We search among 11 crystals that contain gallium for one whose isotopically pure lattice thermal conductivity at 300 K equals 42.1 W/(m K) to within 4.0 W/(m K). Each candidate is calculated in turn, using r2SCAN in the unnamed code.

The following table gives the known mean atomic mass of each candidate.

| candidate | structure | mean atomic mass (u) |
|---|---|---|
| Al4GaN5 | I-4 | 24.8 |
| Ga2InP3 | Imm2 | 57.9 |
| Ga2InAs3 | Imm2 | 79.8 |
| Al3Ga2As5 | I-4m2 | 59.5 |
| Al2Ga3As5 | Imm2 | 63.8 |
| Al2Ga3P5 | Imm2 | 41.8 |
| GaInCdO4 | Imma | 51.6 |
| Ga2InN3 | Imm2 | 49.4 |
| AlGa4As2P3 | R3m | 54.9 |
| GaIn2As3 | I-4m2 | 87.4 |
| AlGa7N8 | P3m1 | 39.2 |

The choice of candidates is guided by what earlier results show for crystals that contain gallium, namely that those with a higher mean atomic mass mostly have a lower isotopically pure lattice thermal conductivity at 300 K.

The first candidate is Ga2InN3, and its isotopically pure lattice thermal conductivity at 300 K comes out as 89.4 W/(m K). Because the last value is too high, the next candidate should have a higher mean atomic mass. Al2Ga3As5, at 63.8 u, is chosen and yields 34.0 W/(m K). A straight line through the last two results puts the target at a mean atomic mass of about 61.7 u. Of the candidates left, Al3Ga2As5 comes nearest, at 59.5 u, and it gives 39.0 W/(m K). Because this result meets the target of 42.1 W/(m K) within the tolerance, this crystal is the one the search was after.